Using PBEsol in VASP, I looked for the strain along [001] under uniaxial stress at which the band gap of AlGa3O6 (Cm) equals 2.57 eV to within 0.01 eV. The settings available to me were limited to -2, -1, 0, +1 and +2 %.

My first run, at 0 %, gives 2.64 eV. Since the value is too high and one run cannot show the direction, I added a run at +1 %. It gives 2.60 eV.

The linear estimate from the last two runs is about +1.8 %. The nearest setting I can use is +2 %, which gives 2.56 eV. That result lies within the tolerance, so three runs were all it took.